Calculations with Quantum ESPRESSO at the PBE level are used to find the share of N replaced by P at which KNaPbN2 (P-4m2) has a density of 4.54 g/cm³ ± 0.06 g/cm³. The permitted settings are 0, 25, 50, 75 and 100 %. No other values can be requested.

Run 1: 100 %, result 3.34 g/cm³. The search started at an end of the setting range. That run gave a value below the target, so the remaining candidates all lie on one side of it. 75 % is next and gives 3.63 g/cm³. The change was in the right direction but short of the target. At 50 %, the result is 3.84 g/cm³.

The value moved toward the target but did not reach it, so 25 % is tried next. It gives 4.23 g/cm³. From the last two points, a straight line predicts the target at about 5 %. Running at 0 %, the nearest available value, gives 4.56 g/cm³. That lies within the tolerance, so no further runs are made.